### Tuning the mean nearest-neighbour distance of Si3Ge3N8 (Pm) by biaxial strain in the (001) plane

Using VASP with r2SCAN, runs at several values of the biaxial strain in the (001) plane are made until the mean nearest-neighbour distance of Si3Ge3N8 (Pm) is within 0.0009 Å of 1.7703 Å. Runs are available only at the following settings: -1.6, -0.8, 0, +0.8 and +1.6 %.

Starting at 0 %, the calculation gives 1.7654 Å.

The value so far is too low. Since stretching a crystal usually moves its atoms apart, the next setting to try is +0.8 %, and it gives 1.7700 Å. This result is close enough to the target of 1.7703 Å, and the search stops after two runs.